The runs below search 10 crystals that contain copper for one whose mean nearest-neighbour distance is 2.3218 Å, allowing 0.0200 Å either way. Each run covers one candidate and uses r2SCAN+D3(BJ) in VASP 6.6.1.

For every candidate, the mean atomic mass is already known. It is given in the following table.

| candidate | structure | mean atomic mass (u) |
|---|---|---|
| CuI | wurtzite | 95.22 |
| Cu4SnAs4 | P-43m | 74.73 |
| Gd2CuO4 | I4/mmm | 63.15 |
| CuBr | wurtzite | 71.72 |
| Cu2AsCl | P3m1 | 59.37 |
| CuSe | wurtzite | 71.26 |
| Sr2CuBr2O2 | I4/mmm | 61.51 |
| GaCuBr4 | P2/m | 75.48 |
| CuCl | wurtzite | 49.50 |
| CuO2 | rutile | 31.85 |

The choice of candidates is guided by earlier results for crystals that contain copper. In these, a higher mean atomic mass has mostly come with a larger mean nearest-neighbour distance.

The search starts with Gd2CuO4, whose mean nearest-neighbour distance turns out to be 2.1252 Å. That is below the target. The next candidate therefore has a higher mean atomic mass: GaCuBr4, at 75.48 u, which gives 2.5455 Å. Drawing a straight line through the last two points gives a mean atomic mass of roughly 68.92 u for the target, and the nearest remaining candidate, CuSe (71.26 u), yields 2.3343 Å. With this result the search is complete. It took three runs in total.